We sought the biaxial strain in the (010) plane at which the in-plane stress of AlGaPN (Pmm2) reaches −2.6 GPa, within 0.2 GPa, using PBE calculations in Quantum ESPRESSO 7.5. Within this study, runs can be made at -1, -0.5, +0.5 and +1 % and at no other setting.

At +0.5 %, the initial calculation yields 1.3 GPa. At this stage the result was too high. It is known that more stretching needs more tensile stress, so −0.5 % was chosen next, giving −1.2 GPa. The linear estimate from the last two runs is about −1.06 %. Choosing the nearest setting, −1 %, gives −2.5 GPa. This lies within the tolerance, and the search for −2.6 GPa ended after three runs.